**Matching a required Debye temperature within a set of crystals of space group P3m1**

Among 8 crystals of space group P3m1, one is sought whose Debye temperature equals 192.89 K within 8.00 K. The candidates are calculated one after the other with PET-OMAD-S in UPET.

The table below lists the mean nearest-neighbour distance of each candidate, as obtained in earlier calculations.

```
candidate   mean nearest-neighbour distance (Å)
MgCd3Te2S2                               2.5942
Mg3CdTeS3                                2.5006
Zn4Te3Se                                 2.5575
Al2InP2N                                 2.1665
TaNb2WC2                                 2.1569
Ga4SbAs3                                 2.4775
TiNbAlC                                  2.3079
TaWN                                     2.1302
```

Among crystals of space group P3m1, the Debye temperature has in earlier results mostly fallen as the mean nearest-neighbour distance rises, and the search is guided accordingly.

Starting with TaWN, the calculated Debye temperature is 336.16 K. To lower the result, the search moves to a larger mean nearest-neighbour distance: TiNbAlC, with 2.3079 Å, gives 607.92 K. The rule of thumb fails for TiNbAlC, whose result moved away from the target. The mean nearest-neighbour distance is thus not decisive on its own, and further candidates are calculated. To lower the result, the search moves to a larger mean nearest-neighbour distance: MgCd3Te2S2, with 2.5942 Å, gives 188.83 K. The result matches the target of 192.89 K within the tolerance, so this crystal is the one looked for, found after three runs.